### Crystals that contain cobalt: picking a crystal with the desired mean nearest-neighbour distance

The task is to find, among 13 crystals that contain cobalt, one whose mean nearest-neighbour distance is 2.5385 Å within 0.0200 Å. The mean nearest-neighbour distance comes from PBEsol calculations in VASP 6.6.1, run for one candidate at a time.

Here is the mean atomic mass for all candidates, which was known beforehand.

| candidate | structure | mean atomic mass (u) |
|---|---|---|
| FeCo6Pt7 | C2/m | 126.8 |
| Al4CoCu3 | P3m1 | 44.7 |
| CoNiSi2 | Pmc2_1 | 43.4 |
| GaCo4Ni3 | P4/mmm | 60.2 |
| Al5Co2 | P6_3/mmc | 36.1 |
| Mn2Fe5Co | Amm2 | 56.0 |
| In2CoAu4Sn | Pmm2 | 149.4 |
| Al5CoCuIrRu2 | Pm | 65.2 |
| CoW5 | Cmmm | 163.0 |
| Mn3Co3S2O4 | C2/m | 39.1 |
| Co2NiCuPt2 | Pmm2 | 105.0 |
| KCoO2 | R-3m | 32.5 |
| Co2Pd5Pt | Pm | 105.6 |

In earlier results for crystals that contain cobalt, the mean atomic mass and the mean nearest-neighbour distance mostly rise together. A higher mean atomic mass therefore points to a larger mean nearest-neighbour distance, and that guides the choice.

The search begins with CoNiSi2, which gives 2.2564 Å. Too low. The next candidate is Co2NiCuPt2, whose mean atomic mass is higher at 105.0 u, and it gives 2.5450 Å. That matches the target within the tolerance, so the search stops with this crystal.